### Matching a required maximum zone-centre phonon frequency without LO shift within crystals with the rock-salt structure that contain nitrogen

This section searches 10 crystals with the rock-salt structure that contain nitrogen for a maximum zone-centre phonon frequency without LO shift of 465 cm⁻¹ ± 10 cm⁻¹. Calculations use PET-OMat-S in UPET, one candidate at a time. The bulk modulus of each candidate is known from earlier calculations:

```
candidate  bulk modulus (GPa)
HfN                    254.54
GaN                    208.80
ZrN                    238.78
VN                     282.99
YN                     153.62
TiN                    278.22
AlN                    227.43
LuN                    155.19
ScN                    195.78
TbN                    159.14
```

The choice of the next candidate follows a trend seen in earlier results for crystals with the rock-salt structure that contain nitrogen: a higher bulk modulus mostly comes with a higher maximum zone-centre phonon frequency without LO shift.

Candidate 1: AlN, result 410 cm⁻¹.

This is too low, so a crystal with a higher bulk modulus is next: ZrN, with 238.78 GPa. It gives 462 cm⁻¹.

This crystal is the one that was looked for.